Adjusting biaxial strain in the (111) plane to set the mean nearest-neighbour distance of MgZnAl4O8 (F-43m)

The aim was a mean nearest-neighbour distance of 1.944 Å for MgZnAl4O8 (F-43m), with a tolerance of 0.002 Å, reached by varying the biaxial strain in the (111) plane. All runs were done in SevenNet at the SevenNet-l3i5 level. Runs were available for -2, -1, 0, +1 and +2 %, and only for these.

A first run was made at 0 %. It gave 1.939 Å.

The result up to this point was too low, and stretching a crystal usually moves its atoms apart. The search accordingly moved to +2 %, where the value was 1.952 Å.

A straight line through the last two runs reached the target at about +0.8 %. The nearest available setting was +1 %, which gave 1.945 Å.

This lay close enough to 1.944 Å, and the search was ended after three runs.